At which pressure does the lattice parameter c of Ba3ZrTi2O9 (Pmm2) reach 4.23 Å, within 0.01 Å? Calculations with SevenNet-l3i5 in SevenNet 0.13.0 are used to answer this. Calculations are available at 0, 2.5, 5 and 10 GPa and at no other settings.

We begin at 2.5 GPa, where the calculation yields 4.19 Å. With the current result too low, the next step follows from the fact that pressure usually shortens the lattice parameters. That step is 0 GPa, and its value is 4.23 Å. The target of 4.23 Å is thereby met within the tolerance, after two runs in all.